## Finding the number of layers that gives WSe2 (P6_3/mmc) a target minimum direct gap

At which number of layers does the minimum direct gap of WSe2 (P6_3/mmc) reach 1.432 eV, within 0.004 eV? We answer this with LDA calculations in VASP 6.6.1. Keep in mind that the structures were not relaxed with the same method: the relaxation was done with rVV10. Only 1, 2, 3 and 4 layers can be chosen as settings for a run.

The first run, at 2 layers, gives 1.454 eV.

We are above the target and need a second point to find the direction. At 3 layers the result is 1.431 eV. This is close enough to 1.432 eV, so the search is complete after two runs.